### Searching among crystals of space group Cm for a target minimum direct gap

Among 8 crystals of space group Cm, we look for a minimum direct gap of 0.8 eV, within 0.1 eV, by computing one candidate at a time with LDA in GPAW. All calculations use structures that we first relax with PBE+D3(BJ).

We list the known mean atomic mass of the candidates below.

| candidate | mean atomic mass (u) |
|---|---|
| Al6Se5S | 49 |
| Al2TeSe | 65 |
| Li3AuH4O4 | 24 |
| In6Se5S | 93 |
| W4Se5S3 | 102 |
| Bi4Te3S3 | 131 |
| Sc2Sb2Te3S3 | 81 |
| Ga6Se5S | 70 |

The choice of candidates follows a trend seen in earlier results for crystals of space group Cm. In these, a higher mean atomic mass usually comes with a smaller minimum direct gap. Our first calculation, for Al6Se5S, gives 1.5 eV. To bring the value down, we move to Sc2Sb2Te3S3, which has a higher mean atomic mass (81 u). Its result is 0.8 eV. This crystal fulfils the criterion, which concludes the search.